We want the biaxial strain in the (110) plane at which Si3N4 (Fd-3m) has a volume per atom of 8.361 Å³, give or take 0.020 Å³, and find it with r2SCAN in VASP 6.6.1. Any answer must be taken from the settings that can actually be run, which are -1.6, -0.8, 0, +0.8 and +1.6 %.

A first calculation at +1.6 % yields 8.481 Å³. So far the result is too high, and we know that stretching a crystal usually gives it more volume. That points to +0.8 % as the next setting. It gives 8.366 Å³. That meets the target: at +0.8 %, the value is 8.366 Å³, close enough to 8.361 Å³, after two runs in all.